This entry determines the share of S replaced by Se at which the volume per atom of BaAg2GeS4 (I-42m) reaches 27.1 Å³, within 0.2 Å³, using SevenNet-l3i5 calculations in SevenNet 0.13.0. Runs exist for 0, 25, 50, 75 and 100 % only.

A first calculation at 0 % returns 24.5 Å³. Too low a value at the very first setting, which lies at one end of the range, leaves settings on one side only. Of these, 25 % is tried next and gives 25.3 Å³. Drawing a straight line through the two latest results puts the target near 81 %. At 75 %, the nearest setting, the result is 27.0 Å³. With that, the result lies within the tolerance, and the search stops after three runs.